**Pressure as a control parameter for the density of TiNiSi4 (Amm2)**

Calculations with LDA in CP2K 2026.2 are used to locate the pressure at which TiNiSi4 (Amm2) has a density of 5.01 g/cm³, within 0.01 g/cm³. Calculations are available only at 0, 2, 4 and 8 GPa.

The initial run is made at 0 GPa and gives 4.74 g/cm³. So far the value is too low. It is known that pressure raises the density. The next run accordingly used 2 GPa and obtained 4.81 g/cm³. A straight line through the last two runs reaches the target at about 7.7 GPa. The nearest available setting is 8 GPa, which gives 5.01 g/cm³. The value falls within the tolerance, which ends the search after three runs.